The target is an effective hole mass of 1.966 mₑ, within 0.040 mₑ. There are 10 crystals that contain lithium to choose from. Each is calculated in turn with TPSS in VASP. All structures come from an earlier relaxation with PBEsol.

The band gap of every candidate is known from earlier calculations. We list them below.

```
candidate  structure  band gap (eV)
Li2NbBiO6        R-3          1.597
Li2TaNbO6        R-3          2.967
Li3SbO4       Pmn2_1          2.936
NaLiS2         P-6m2          1.380
Li3BiO4       Pmn2_1          1.514
KLiTa2O6         R32          2.649
Li2TaSbO6         R3          3.299
Li2TaPO6          R3          3.841
LiNb2HO6          R3          3.026
LiSbSe2         P3m1          0.458
```

Earlier results for crystals that contain lithium show a trend. Those with a larger band gap mostly have a larger effective hole mass. We use this to guide the choice. We start with NaLiS2, which gives 1.480 mₑ. The result is below the target. The next choice is KLiTa2O6, with a larger band gap of 2.649 eV. It gives 1.952 mₑ. The result is close enough to the target of 1.966 mₑ. This crystal is the answer, found after two runs.